# Which pressure gives the wanted lattice parameter a for Ga2BP3 (Imm2)

I look for the pressure that gives Ga2BP3 (Imm2) a lattice parameter a of 3.5170 Å, within 0.0100 Å. Method: r2SCAN, run in VASP 6.6.1. My choice is limited to 0, 5, 10 and 20 GPa.

The first run, at 0 GPa, gives 3.6062 Å. I need to correct a value that is too high. Given that pressure usually shortens the lattice parameters, the setting to try is 10 GPa. It yields 3.4982 Å. The results at 0 GPa and 10 GPa bracket the target. At 5 GPa, between them, I get 3.5480 Å. There is no setting to report. The target sits between the results for the adjacent settings 5 GPa and 10 GPa, and neither is close enough. Of the two, 10 GPa is closer (3.4982 Å). On a straight line between them, 3.5170 Å corresponds to about 8.1 GPa.

Below are all runs, in the order in which I ran them.

| pressure (GPa) | a (Å) |
|---|---|
| 0 | 3.6062 |
| 10 | 3.4982 |
| 5 | 3.5480 |